To identify which of 9 crystals that contain arsenic reaches a band gap of 5.4 eV, within 0.1 eV, the candidates are calculated in turn with HSE06@PBE in GPAW 26.7.0. Prior to these calculations, the structures had been relaxed with r2SCAN.

The mean atomic mass of each candidate is already known and is listed below.

| candidate | structure | mean atomic mass (u) |
|---|---|---|
| Ga3InAsP3 | Cm | 61.48 |
| GaAs | R-3m | 72.32 |
| Ga3AlAs4 | P3m1 | 66.98 |
| NaAsF4 | R-3m | 28.98 |
| B3As2P | Imm2 | 35.54 |
| GaAlAs2 | Pmc2_1 | 61.64 |
| Rb2KAsCl6 | Fm-3m | 49.77 |
| Al2GaAs2P | P3m1 | 50.75 |
| Al4Sb3As | P-43m | 68.52 |

For crystals that contain arsenic, a higher mean atomic mass has mostly been found together with a smaller band gap. The next candidate is chosen on this basis.

1. As the first candidate, Al4Sb3As is calculated, and its band gap comes out as 1.3 eV.
2. The value lies below the target. The next candidate, NaAsF4, has a lower mean atomic mass (28.98 u) and yields 5.4 eV.

The target is met by this crystal, so no further candidates are examined.